Target: volume per atom of Si7Ge3 (R3m) equal to 20.4 Å³ ± 0.1 Å³, varying the biaxial strain in the (010) plane. Method: PBEsol, run in GPAW. Calculations are available only at the following settings: -1.6, -0.8, 0, +0.8 and +1.6 %.

The first run, at 0 %, gives 20.9 Å³. The current result is too high, and stretching a crystal usually gives it more volume. The search therefore moves to -1.6 %. Result: 20.4 Å³. With this result the target of 20.4 Å³ is reached within the tolerance, and the search stops.